The task is to find, among 13 crystals of space group P4_32_12, a crystal with a density of 6.38 g/cm³ give or take 0.10 g/cm³. We work through the candidates one by one, using PBEsol in VASP.

The table below lists the mean atomic mass of each candidate, which is already known.

\begin{tabular}{lr}
\hline
candidate & mean atomic mass (u) \\
\hline
C & 12.0 \\
Cu2S & 53.1 \\
TeO2 & 53.2 \\
SeO2 & 37.0 \\
Na2Zn2O3 & 32.1 \\
Sn & 118.7 \\
SO2 & 21.4 \\
Ge & 72.6 \\
CO2 & 14.7 \\
GeO2 & 34.9 \\
CdP2 & 58.1 \\
HgP2 & 87.5 \\
Ba3Sn2 & 129.9 \\
\hline
\end{tabular}

When choosing among crystals of space group P4_32_12, it helps that a higher mean atomic mass has mostly gone with a higher density in earlier results for such crystals. We let this guide the search.

We begin with Ge, which gives 5.93 g/cm³. That is too low, so next we take a crystal with a higher mean atomic mass: HgP2, whose mean atomic mass is 87.5 u. It gives 6.42 g/cm³. This is the crystal that meets the target, found after two runs.